Target: an in-plane Young's modulus of 99.86 N/m, with a tolerance of 4.00 N/m. Candidates: 16 single layers. Each is calculated in turn with SevenNet-l3i5 in SevenNet. The candidates and their mean nearest-neighbour distance, as found in earlier calculations, are these:

| candidate | mean nearest-neighbour distance (Å) |
|---|---|
| ZnAl2S4 | 2.27 |
| WSeS | 2.47 |
| ZrHf2Se4S2 | 2.61 |
| Ta3NbS8 | 2.48 |
| ZrHf2Se3S3 | 2.60 |
| TaSbC2 | 2.10 |
| NbSbC2 | 2.11 |
| GaSe | 2.49 |
| ZrHfI2N2 | 2.46 |
| BN | 1.45 |
| GaTe | 2.59 |
| PbSe | 2.83 |
| Al3BN4 | 1.62 |
| VS2 | 2.36 |
| SnPb5O6 | 2.29 |
| GaS | 2.36 |

Among single layers, a larger mean nearest-neighbour distance has mostly gone with a lower in-plane Young's modulus in earlier results, and this guides which candidate we try.

1. We start with TaSbC2. Its in-plane Young's modulus comes out as 106.99 N/m.
2. The value is above the target. A larger mean nearest-neighbour distance is therefore sought, and NbSbC2 (2.11 Å) is calculated next, giving 110.78 N/m.
3. NbSbC2 does not follow the rule of thumb: its result lies further from the target. Other things besides the mean nearest-neighbour distance matter, and the search continues. Since the result is too high, SnPb5O6 is taken next, with its larger mean nearest-neighbour distance of 2.29 Å. It gives 18.56 N/m.
4. A straight line through the last two results puts the target at a mean nearest-neighbour distance of about 2.13 Å. Of the remaining candidates, ZnAl2S4 comes closest, with 2.27 Å, and gives 97.19 N/m.

This is the crystal we were looking for, so the search ends here.